One at a time, 15 crystals of space group P-3m1 that contain nitrogen are calculated with PBE in Quantum ESPRESSO 7.5 until one reaches a density of 6.664 g/cm³, within 0.300 g/cm³. For guidance, the mean atomic mass of each candidate is given here.

| candidate | mean atomic mass (u) |
|---|---|
| Hf5TiN6 | 85.36 |
| Sc2InN3 | 41.13 |
| NbMo5N6 | 54.72 |
| Hf2CN | 95.75 |
| HfTi2CN2 | 52.37 |
| HfWN2 | 97.59 |
| AlMoN2 | 37.74 |
| ScAlInN3 | 38.13 |
| YSc3Al2N6 | 30.15 |
| Nb4CS2N | 57.72 |
| Ti4Al2CN | 33.93 |
| Ti4W2CN | 73.15 |
| ZrHf2CN2 | 81.37 |
| Zr2TiN3 | 45.39 |
| TaMoN2 | 76.23 |

Among crystals of space group P-3m1 that contain nitrogen, earlier results link a higher mean atomic mass to a higher density in most cases. The search uses this. The first run, on HfTi2CN2, yields 8.198 g/cm³. This is too high, so the next candidate has a lower mean atomic mass: Sc2InN3, at 41.13 u. It gives 5.702 g/cm³. A straight line through the last two results puts the target at a mean atomic mass of about 45.46 u. Of the remaining candidates, Zr2TiN3 comes nearest, at 45.39 u, and gives 6.655 g/cm³. After three runs, Zr2TiN3 gives 6.655 g/cm³, meeting the target.